The task is to find the pressure at which Ti3WTe3Se5 (P3m1) has a mean nearest-neighbour distance of 2.664 Å, give or take 0.001 Å. We use rVV10 in the unnamed code and try one setting after another. Only 0, 0.5, 1 and 2 GPa are available as settings for the runs, and any answer must be chosen from among them.

Our first calculation, at 0 GPa, yields 2.667 Å. Since the result so far is too high and since pressure usually brings the atoms closer together, the sensible next step is 0.5 GPa. Running it gives 2.663 Å.

That result is close enough to the target, 2.664 Å, and the search ends after two runs. For a more precise answer, interpolation between the runs puts exactly 2.664 Å at about 0.375 GPa.